The question is which thickness of a film with (111) faces gives Ti (fcc) a density of states near the Fermi level of 2.130 states/eV per atom, to within 0.020 states/eV per atom. I answered it with LDA calculations in FLEUR MaX-R8.1. All structures had been relaxed with PBE before these runs. Runs are only available at 4.7, 9.5, 14.2 and 19 Å.

The first run, at 14.2 Å, gives 1.896 states/eV per atom. That is too low, and one run doesn't tell which way to go, so I tried 19 Å: 1.837 states/eV per atom. Wrong direction, so next is 9.5 Å on the other side: 2.010 states/eV per atom. Correct direction, too small a step. Next run at 4.7 Å: 2.138 states/eV per atom. That is close enough, so the search stops after four runs.